At which pressure does ScGa3N4 (P-6m2) attain a volume per atom of 11.62 Å³ (tolerance 0.02 Å³)? This is addressed with PBE calculations performed in Quantum ESPRESSO. Calculations are available only at the following settings: 0, 1.5, 3, 4.5 and 6 GPa.

The first setting, 0 GPa, yields 11.95 Å³. The result so far is too high. Given that pressure lowers the volume per atom, 1.5 GPa is chosen next and yields 11.83 Å³. A straight line through the last two runs reaches the target at about 4.1 GPa. The nearest available setting, 4.5 GPa, gives 11.63 Å³. This meets the target of 11.62 Å³ within tolerance, and the search stops.